The aim here is to find the pressure at which Hf2TiO6 (Immm) has a density of 9.04 g/cm³, give or take 0.01 g/cm³, using calculations with PBE in CP2K. Only certain settings are open to the calculations here, namely 0, 2, 4 and 8 GPa.

The opening run is made at 8 GPa and returns 9.25 g/cm³. At this point the value is too high. It is well established that pressure raises the density, so 4 GPa is the sensible next step. It gives 9.11 g/cm³. On a straight line through the last two points, the target falls at about 2.0 GPa. The closest setting we can use is 2 GPa, and it yields 9.04 g/cm³. The result is within the tolerance, so the search finishes after three runs.